Our goal is an isotopically pure lattice thermal conductivity at 300 K of 7.2 W/(m K), within 1.0 W/(m K), and the candidates are 13 crystals that contain zinc. Each is calculated separately with PBEsol using the unnamed code. Before the search begins, it helps to recall the transverse speed of sound of each candidate, which earlier calculations have already provided. These values are given in the following table.

```
candidate            transverse speed of sound (km/s)
ZnBeS2 (Pmc2_1)                                   3.7
MgZn5Se6 (Pmm2)                                   2.3
Mg2Zn2CdSe5 (I-4m2)                               2.0
ZnCdHgTe3 (Imm2)                                  1.6
ZnCdO2 (P3m1)                                     1.9
MgZn5Se2S4 (P3m1)                                 2.6
Zn3TeS2 (P3m1)                                    2.5
Mg2Zn2CdTe5 (I-4m2)                               1.8
Zn3Hg3Se2S4 (P3m1)                                1.8
Mg2Zn2TeS3 (P3m1)                                 2.3
ZnGeAs2 (I-42d)                                   2.7
ZnO (wurtzite)                                    2.7
Zn3Be2SeS4 (I-4m2)                                3.3
```

Earlier results for crystals that contain zinc show that those with a higher transverse speed of sound mostly have a higher isotopically pure lattice thermal conductivity at 300 K as well. This trend guides the choice of which candidate to try next.

For the first candidate, Zn3Hg3Se2S4, the isotopically pure lattice thermal conductivity at 300 K is found to be 1.8 W/(m K). The result falls short of the target. We therefore choose Mg2Zn2CdSe5, with its higher transverse speed of sound of 2.0 km/s, and the calculation gives 6.8 W/(m K). Because this result meets the target of 7.2 W/(m K) within the tolerance, this crystal is the one the search was after.